## Finding the strain along [111] under uniaxial stress at which TaCu3Se4 (P-43m) reaches a target birefringence

The question: at which strain along [111] under uniaxial stress does the birefringence of TaCu3Se4 (P-43m) reach 0.024, within 0.001? We answer it with r2SCAN+D3(BJ) calculations in the unnamed code. Runs are possible only at 0, +0.8, +1.6 and +2.4 %.

We start at 0 %. The result is 0.000. As the first run was made at an end of the range and fell short, there is just one direction left to explore. Trying +1.6 % gives 0.016. Draw a straight line through the last two points. It hits the target near +2.40 %. The next run is at +2.4 % and gives 0.024. The tolerance is met, and no further run is needed.

Table of runs, in the order made:

| strain (%) | birefringence, extraordinary less ordinary index |
|---|---|
| 0 | 0.000 |
| 1.6 | 0.016 |
| 2.4 | 0.024 |